## A search among crystals of two elements for a wanted value of density

The question is which of 9 crystals of two elements has a density of 9.187 g/cm³, within 0.400 g/cm³. The density was calculated for one candidate at a time, with r2SCAN in the unnamed plane-wave code.

For guidance, the table gives the known mean atomic mass of every candidate.

```
candidate	mean atomic mass (u)
ZnSb (Pbca)	93.6
Ta8Au (I4/mmm)	182.7
CoNi3 (Cu3Au type)	58.8
InN (WC type)	64.4
OsB2 (P6_3/mmc)	70.6
MgCl2 (Pnnm)	31.7
Sn2Te5 (C2/m)	125.1
ZrRu3 (Cu3Au type)	98.6
LiO (P4_2/mmc)	11.5
```

Among crystals of two elements, a higher mean atomic mass has generally gone together with a higher density in earlier results. The selection here is guided accordingly. The first candidate is OsB2, with a calculated density of 12.979 g/cm³. Since the result is above the target, I chose a crystal with a lower mean atomic mass, namely MgCl2 (31.7 u), which gave 2.429 g/cm³. Draw a straight line through the last two points. It reaches the target at a mean atomic mass of roughly 56.6 u. CoNi3, at 58.8 u, is the closest match left. It gives 9.160 g/cm³. This crystal is therefore the one that was sought.